Search over biaxial strain in the (001) plane for the Fermi velocity of TaVF (Cm)

The question was at which biaxial strain in the (001) plane the Fermi velocity of TaVF (Cm) reached 3.393 ×10⁵ m/s, within 0.020 ×10⁵ m/s. It was answered with LDA calculations in GPAW. Runs were available for 0, +1, +2 and +3 %, and only for these.

At +3 %, the starting point, the result was 3.269 ×10⁵ m/s.

The value from the first run was too low. That run had used an extreme setting, so all remaining settings lay on one side of it, and +2 % came next, giving 3.391 ×10⁵ m/s.

Since this met the target within the tolerance, the search was complete after two runs.